The question here is which of 15 crystals that contain gold has a maximum atomic spin moment of 4.2 μB, within 0.2 μB. The maximum atomic spin moment is calculated one candidate at a time with PBE+U in VASP.

Previous calculations have established the volume per atom of each candidate. These values are collected here.

\begin{tabular}{lr}
\hline
candidate & volume per atom (Å³) \\
\hline
Mn4Ni3AuO12 (Im-3) & 10.06 \\
Gd3Ga8Au2Hg (Immm) & 20.09 \\
Gd3AuB4 (Immm) & 16.98 \\
Cs2MnAuF6 (Fm-3m) & 17.96 \\
Cs2GdAu7 (Cmcm) & 28.47 \\
Eu5In4Au2 (Pbam) & 30.03 \\
SrV4Au3O12 (P-1) & 11.38 \\
GdGa2Au2 (P4/nmm) & 20.38 \\
Eu4Cd13Au9 (P-6m2) & 24.43 \\
GdAu4Ge2 (P4\_2/mmc) & 19.93 \\
Gd3Au3As4 (I-43d) & 22.31 \\
Li4NiAuO5 (Cmcm) & 10.45 \\
Ca4MnAuO6 (Cmcm) & 14.23 \\
CoAu2SiO4 (Pc) & 14.74 \\
VAu2O3 (C2/c) & 15.77 \\
\hline
\end{tabular}

In earlier results for crystals that contain gold, crystals with a larger volume per atom were mostly found to have a larger maximum atomic spin moment. This is taken into account when selecting the next candidate.

For Gd3Ga8Au2Hg, the first crystal calculated, the result is 7.0 μB.

The result lies above the target. We therefore move to a smaller volume per atom and calculate Ca4MnAuO6 (14.23 Å³), which yields 4.2 μB.

It matches the target of 4.2 μB within the tolerance, and the search stops after two runs.